To settle which pressure yields a volume per atom of 21.6 Å³ for NaMgAs (P4/nmm), within 0.1 Å³, a series of PBEsol calculations was run in VASP. Because runs can only be performed at 0, 0.5, 1 and 2 GPa, the question comes down to choosing among these settings.

A first calculation at 0.5 GPa yields 22.4 Å³. So far the result is too high. Physics offers a guide here: pressure lowers the volume per atom. Following that hint, the next run uses 1 GPa and yields 22.1 Å³.

A linear estimate from the last two runs points to roughly 1.83 GPa, so the next run uses the nearest available setting, 2 GPa, and yields 21.6 Å³. This is within the tolerance of the target value, so no further runs are needed.

Taken together, the calculations described so far appear in the following table in the order in which they were run.

| pressure (GPa) | volume per atom (Å³) |
|---|---|
| 0.5 | 22.4 |
| 1 | 22.1 |
| 2 | 21.6 |